Candidate by candidate, revPBE calculations in GPAW test 12 crystals of two elements for a mean nearest-neighbour distance within 0.0300 Å of 2.6857 Å. The mean atomic mass of every candidate is already known, as the table below lists.

```
candidate   structure  mean atomic mass (u)
Ag3Pt      Cu3Au type                   130
ScBi        rock salt                   127
Nb3Sn      Cu3Au type                    99
Ta4Ge3           C2/m                   135
SiGe            P-3m1                    50
InPd        CsCl type                   111
CeO2         fluorite                    57
InAs         wurtzite                    95
AgW         CsCl type                   146
WC          NiAs type                    98
GaMo2        P6_3/mmc                    87
TiC          P6_3/mmc                    30
```

In earlier results for crystals of two elements, candidates whose mean atomic mass is higher mostly have a mean nearest-neighbour distance that is larger. This guides which one the search tries.

The search starts with ScBi. Its mean nearest-neighbour distance is 3.0357 Å.

Too high. We turn to GaMo2, whose mean atomic mass is lower at 87 u, and obtain 2.6207 Å.

The last two results, joined by a straight line, suggest a mean atomic mass of about 93 u. Among those left, InAs (95 u) fits best. Its result is 2.6917 Å.

With that, the search finds its crystal and ends.